The search covers 13 films with (11-20) faces and seeks an electron affinity of 3.7 eV, within 0.1 eV. Each step is one PBEsol calculation in SIESTA. The crystal structures were relaxed beforehand with PBE. From earlier calculations, the candidates have the following band gaps:

```
candidate          crystal structure    film  band gap (eV)
KBrO3(11-20)                     R3m   9.1 Å           4.16
CsMgCl3(11-20)              P6_3/mmc   7.5 Å           5.25
Ga2In3AsP4(11-20)                R3m   6.2 Å           0.58
BeTe(11-20)                 wurtzite  12.0 Å           2.44
ScAlO3(11-20)                    R3c  10.2 Å           3.81
Ba2AgAuBi2(11-20)              P-6m2   5.0 Å           0.92
MgScGaO4(11-20)                  R3m   6.7 Å           3.13
SiSnC2(11-20)                   P3m1   8.4 Å           0.27
Pb3Se2S(11-20)                 P-3m1   8.7 Å           1.22
In4P3N(11-20)                    R3m   6.1 Å           0.57
ZnSiN2(11-20)                   P3m1   4.6 Å           1.19
MgZnO2(11-20)                    R3m   6.5 Å           2.10
HgSnPN(11-20)                   P3m1   3.9 Å           1.35
```

The choice uses a trend from earlier results for films with (11-20) faces: where the band gap is larger, the electron affinity is mostly smaller. First candidate: ZnSiN2(11-20), with 4.5 eV. Too high, so next a crystal with a larger band gap: BeTe(11-20), at 2.44 eV. It gives 3.0 eV. The last two results give a linear estimate of about 1.86 eV for the band gap. Among the rest, MgZnO2(11-20) (2.10 eV) is nearest. It gives 3.3 eV. By a straight line through the last two points, the target lies near a band gap of 1.65 eV. HgSnPN(11-20), with 1.35 eV, comes closest and gives 3.6 eV. With this result the target 3.7 eV is met, and this crystal is the answer.